## Mean nearest-neighbour distance of Au4SnPbP4 (Amm2) as a function of pressure

At which pressure does the mean nearest-neighbour distance of Au4SnPbP4 (Amm2) reach 2.403 Å, within 0.002 Å? We answer this with calculations using PBE in Quantum ESPRESSO. For this question, the set of allowed settings is fixed: 0, 1, 2 and 4 GPa.

The first run, at 0 GPa, gives 2.412 Å.

The next run uses 2 GPa and gives 2.396 Å. This choice follows from two facts: the value so far is too high, and pressure usually brings the atoms closer together.

The linear estimate from the last two runs is about 1.1 GPa. At 1 GPa, the nearest available setting, the result is 2.403 Å.

The result meets the target of 2.403 Å within the tolerance. The search stops here.

The following table summarizes every run above, listed in the sequence in which it was done.

\begin{tabular}{lr}
\hline
pressure (GPa) & mean nearest-neighbour distance (Å) \\
\hline
0 & 2.412 \\
2 & 2.396 \\
1 & 2.403 \\
\hline
\end{tabular}